Looking among 13 crystals of space group F-43m that contain oxygen for a shear modulus of 94.88 GPa within 3.00 GPa. Shear modulus is calculated for one candidate at a time, with MACE-MPA-0 in MACE. The table gives the formation energy of each candidate, taken from earlier calculations.

| candidate | formation energy (eV/atom) |
|---|---|
| RbIO4 | -0.83 |
| MgAl4HgO8 | -2.67 |
| BaSrTiRuO6 | -2.59 |
| CaZnRh4O8 | -1.28 |
| BaSnSO6 | -1.36 |
| BaSrTiPbO6 | -2.52 |
| BaSO4 | -2.29 |
| LiTi4TlO8 | -2.65 |
| CaMgAl4O8 | -3.08 |
| BaSrHfTiO6 | -3.38 |
| MgIn4CdO8 | -1.81 |
| KSrNbSbO6 | -2.33 |
| BaSrTiSnO6 | -2.79 |

The choice is guided by earlier results for crystals of space group F-43m that contain oxygen: where the formation energy is higher, the shear modulus is mostly lower.

The first candidate, BaSO4, gives 16.73 GPa.

The value lies below the target, and a candidate with a lower formation energy is taken: BaSrHfTiO6 (-3.38 eV/atom), which gives 97.52 GPa.

Done: BaSrHfTiO6 gives 97.52 GPa, in two runs.